AlBN2 (P-4m2): choosing the biaxial strain in the (001) plane to reach a target volume per atom

The question here is at which biaxial strain in the (001) plane the volume per atom of AlBN2 (P-4m2) reaches 7.99 Å³, within 0.01 Å³. We answer it with PBE+D3(BJ) calculations in VASP. Only the settings -1.5, -1, -0.5 and 0 % can be computed, and the search is restricted to these values.

We start at 0 % and obtain 8.04 Å³.
The result so far is too high, and stretching a crystal usually gives it more volume. On that basis the search continues with -1 %, which returns 7.94 Å³.
A linear estimate from the last two runs puts the target near -0.50 %. We run at -0.5 %, the closest setting available, and get 7.99 Å³.
The search stops at -0.5 %, where the result of 7.99 Å³ meets the target. It took three runs in all.